Finding the biaxial strain in the (001) plane that gives WO3 (ReO3 type) a chosen mean nearest-neighbour distance

We look for the biaxial strain in the (001) plane that brings the mean nearest-neighbour distance of WO3 (ReO3 type) to 1.904 Å, allowing a tolerance of 0.001 Å. The calculations use PBEsol in GPAW 26.7.0. Calculations are available only at -1, -0.5, 0, +0.5 and +1 %, so the answer has to be one of these settings.

The search opens with a run at 0 %, which gives 1.901 Å.

At present the result is too low. We know that stretching a crystal usually moves its atoms apart, and this points towards +0.5 %. That setting gives 1.905 Å. This lies within the tolerance, so 1.904 Å counts as reached after two runs in total.